The question here is which pressure brings the density of MgZnO2 (P3m1) to 4.279 g/cm³ within 0.009 g/cm³. It is answered with PBEsol calculations in VASP 6.6.1. The choice is limited to 0, 1.5, 3 and 6 GPa, because runs were possible only at these settings.

The search begins at 1.5 GPa, and the result there is 4.308 g/cm³. Up to this point the value was too high. It is known that pressure raises the density, so the search moved to 0 GPa and obtained 4.261 g/cm³. The neighbouring settings 0 GPa and 1.5 GPa gave results on either side of 4.279 g/cm³, but neither came within the tolerance. The closer of the two was 0 GPa, with 4.261 g/cm³. A straight line between the two results reaches 4.279 g/cm³ at about 0.6 GPa.